A screen of crystals of space group P6_3/mmc for a chosen density

Which of 11 crystals of space group P6_3/mmc has a density of 10.74 g/cm³, within 0.30 g/cm³? The density is calculated for one candidate at a time with optB88-vdW in SIESTA 5.4.2. The candidates are listed below together with their mean atomic mass, which does not need to be calculated.

\begin{tabular}{lr}
\hline
candidate & mean atomic mass (u) \\
\hline
Ag3Sn & 110.58 \\
Na3Bi & 69.49 \\
NaSb & 72.38 \\
Pt & 195.08 \\
BP & 20.89 \\
InCu2 & 80.64 \\
RbZnCl3 & 51.44 \\
GaP & 50.35 \\
Na3Sb & 47.68 \\
ScAuO2 & 68.48 \\
Li3Sb & 35.65 \\
\hline
\end{tabular}

For crystals of space group P6_3/mmc, earlier results indicate that the density is mostly higher where the mean atomic mass is higher. The search uses this to decide which candidate to try.

1. Starting with Li3Sb, the calculated density is 2.96 g/cm³.
2. To bring the value up, the next candidate should have a higher mean atomic mass. The choice is Ag3Sn, at 110.58 u, which gives 9.36 g/cm³.
3. The last result falls short of the target, so Pt is calculated next, with a higher mean atomic mass of 195.08 u. It gives 20.42 g/cm³.

The search over three runs did not find the crystal it was looking for. Based on the guiding rule and the values obtained, its mean atomic mass should lie between 110.58 u and 195.08 u. No untried candidate falls in this window. The value closest to the aim was 9.36 g/cm³, for Ag3Sn.